Using PBE in VASP, we searched for the biaxial strain in the (0001) plane giving a minimum direct gap of 1.68 eV for AlGa3Cu4O8 (P-3m1), to within 0.01 eV. The search was limited to the settings for which runs were possible, namely -2.4, -1.2, 0, +1.2 and +2.4 %.

A first run at 0 % gave 1.63 eV.

As the value was too low and the direction unclear, we made a second run at −2.4 %. The result was 1.72 eV.

A straight line through the last two runs reached the target at about −1.3 %. The nearest available setting was −1.2 %, which gave 1.68 eV.

It was within the tolerance, so the search stopped there.